# Search for the biaxial strain in the (0001) plane that sets the strain normal to the plane of Ru6SiGe2 (P-6)

The aim is to find the biaxial strain in the (0001) plane at which Ru6SiGe2 (P-6) has a strain normal to the plane of -1.0 %, within 0.1 %. The strain normal to the plane is calculated with PBEsol in GPAW 26.7.0. The available settings are limited to -1, -0.5, +0.5 and +1 %.

At -0.5 %, the first run yields 0.5 %.

Given that a crystal that is stretched in a plane usually gets thinner across it and that the present value is too high, the next run uses +1 %. Its result is -0.9 %.

The result lies within the tolerance, so the search stops here.